ZrTiTa2Si4 (Pmm2): the strain along [010] under uniaxial stress is sought at which the mean nearest-neighbour distance equals 2.623 Å within 0.001 Å. Runs use PBE in VASP. Runs are available only at -1.5, -0.75, 0, +0.75 and +1.5 %.

At −0.75 % the result is 2.628 Å. Current result: too high. Because stretching a crystal usually moves its atoms apart, the search moves to −1.5 %. Result: 2.623 Å. This meets the target of 2.623 Å within tolerance, so no further runs are needed.